Target: a band gap of 3.892 eV, within 0.100 eV. Candidates: 15 crystals of space group Pm that contain nitrogen. Method: PBE in VASP 6.6.1, one candidate at a time. Before these calculations, all structures had been relaxed with PBEsol.

For all candidates, the mean atomic mass is known in advance:

| candidate | mean atomic mass (u) |
|---|---|
| Ti3Nb2Cr3N8 | 37 |
| SiGe5N8 | 36 |
| Si2Ge3SnN8 | 36 |
| Zr2TaVC2N2 | 58 |
| HfSiGeN4 | 48 |
| GaIn2BN4 | 46 |
| ZrHfSi3GeN8 | 38 |
| Al2GaInN4 | 37 |
| Al2In4Sb2PN3 | 69 |
| Al5Ga3N8 | 29 |
| Mg2SiSnN4 | 31 |
| HfSi4CN8 | 30 |
| AlIn2PN2 | 53 |
| Al5B3N8 | 17 |
| Al2Ga4Sb2PN3 | 54 |

Among crystals of space group Pm that contain nitrogen, a higher mean atomic mass mostly goes with a smaller band gap. Earlier results show this, and the search uses it.

The search begins with GaIn2BN4, which gives 0.758 eV. This falls short. The next candidate, Al5B3N8, has a lower mean atomic mass of 17 u. Its result is 3.856 eV. This crystal meets the target of 3.892 eV. The search ends here.